We run VASP 6.6.1 with r2SCAN on NiRuGe2 (Pmn2_1) and change the biaxial strain in the (010) plane until the mean nearest-neighbour distance lands on 2.4056 Å, within 0.0010 Å. Here the calculations cover -3, -2, -1 and 0 % and no other settings.

We start at −3 % and get 2.3862 Å. Right now we are too low. Here the physics helps: stretching a crystal usually moves its atoms apart. That points us to −2 %, which gives 2.3914 Å. If we draw a straight line through the last two points, it reaches the target near +0.7 %. We run the closest available setting, 0 %, and get 2.4053 Å. That is within the tolerance, so we stop here after three runs.